Screening cobalt vacancies by defect formation energy

The question is which of 8 cobalt vacancies has a defect formation energy of 2.25 eV, within 0.03 eV. The defect formation energy is calculated for one candidate at a time with PBE in Quantum ESPRESSO.

Earlier calculations provide the outward shift of the neighbours for all candidates, listed here.

```
candidate  crystal structure                                                                 defect  mean outward shift of neighbours (Å)
CoSi                   P2_13                                           Co vacancy, cell of 31 atoms                                   0.0
Nb4CoP                P4/mcc                                           Co vacancy, cell of 23 atoms                                   0.0
Sr2Co2O5              P4/mmm                            Co vacancy (14-fold site), cell of 35 atoms                                   0.2
Co                    I4/mmm  Co vacancy, +2.4% biaxial strain in the (001) plane, cell of 26 atoms                                   0.0
ScCo2            cubic Laves                                           Co vacancy, cell of 23 atoms                                   0.0
CoNiCu                  P3m1                                           Co vacancy, cell of 26 atoms                                   0.0
Co3Sn2S2                R-3m                                           Co vacancy, cell of 27 atoms                                  −0.2
Al3Co                 P4/mmm                                           Co vacancy, cell of 31 atoms                                   0.0
```

Among cobalt vacancies, the outward shift of the neighbours and the defect formation energy have mostly risen together in earlier results: where the outward shift of the neighbours is larger, the defect formation energy is usually higher. The search uses this as a guide.

Starting with the Co vacancy in CoNiCu, the defect formation energy is 1.43 eV. The value falls short, so I move to the Co vacancy in Sr2Co2O5, where the outward shift of the neighbours is larger (0.2 Å). It gives 2.25 eV. That matches the target of 2.25 eV, and the search stops after two runs.